### The strain along [11-20] under uniaxial stress at which LiNbO3 (R3c) has the wanted volume per atom

Which strain along [11-20] under uniaxial stress puts the volume per atom of LiNbO3 (R3c) at 10.480 Å³, within 0.010 Å³? Calculations with PET-MAD-S 1.6+D3(BJ) in UPET 0.3.1 settle it. Runs are only available at -2, -1, 0, +1 and +2 %.

First run at 0 %, result 10.365 Å³. So far the result is too low. Because stretching a crystal usually gives it more volume, the setting moves to +2 %, which gives 10.484 Å³. That is close enough, so the search stops after two runs. Between the runs, exactly 10.480 Å³ corresponds to about +1.93 % by interpolation.